Finding the pressure at which NbRu (P4/mmm) reaches a target density

This part of the report searches for the pressure that gives NbRu (P4/mmm) a density of 10.583 g/cm³, within 0.040 g/cm³, based on calculations with PET-OMat-S in UPET. Only the settings 0, 5, 10, 15 and 20 GPa were available for the runs.

The search begins at 0 GPa, where the result is 10.002 g/cm³. Physics gives a clear hint here: pressure raises the density. With the value too low, the next setting to try was 5 GPa, and it produced 10.218 g/cm³. From a linear estimate based on the last two runs, the target should be reached at about 13.4 GPa. Running at the nearest available setting, 15 GPa, gives 10.609 g/cm³. Since this result lies within the tolerance, the search was complete after three runs.